Among 10 films that contain antimony, the one with an ionisation energy of 4.957 eV, within 0.020 eV, was sought. The ionisation energy was calculated for one candidate at a time with PBE in Quantum ESPRESSO 7.5.

Earlier calculations have provided the band gap for each candidate. These values are given below.

\begin{tabular}{lrrr}
\hline
candidate & crystal structure & film & band gap (eV) \\
\hline
GaInSbAs(100) & Pmm2 & 10.9 Å & 0.427 \\
Al4GaSb5(11-20) & R3m & 8.8 Å & 0.760 \\
BiSb3Te4S2(010) & Cm & 6.3 Å & 0.212 \\
Ga2SbP(100) & Pmn2\_1 & 6.2 Å & 0.670 \\
GaIn4Sb3As2(11-20) & R3m & 6.8 Å & 0.415 \\
Al2SbP(11-20) & R3m & 8.3 Å & 0.953 \\
In5Sb3As2(100) & I-4m2 & 4.6 Å & 0.866 \\
Ga3Sb2As(11-20) & P3m1 & 6.4 Å & 0.233 \\
AlInSbAs(110) & P222\_1 & 13.1 Å & 0.831 \\
Al2Ga3Sb5(100) & I-4m2 & 4.4 Å & 0.998 \\
\hline
\end{tabular}

Among films that contain antimony, a larger band gap has been found in earlier results to go mostly with a higher ionisation energy, and the choice of candidates was guided accordingly.

For GaInSbAs(100), the first candidate, the calculation gave 4.549 eV. As the value fell short of the target, Al2Ga3Sb5(100), whose band gap is larger at 0.998 eV, was calculated next and gave 4.954 eV. The search was accordingly concluded, this crystal being the one that was looked for.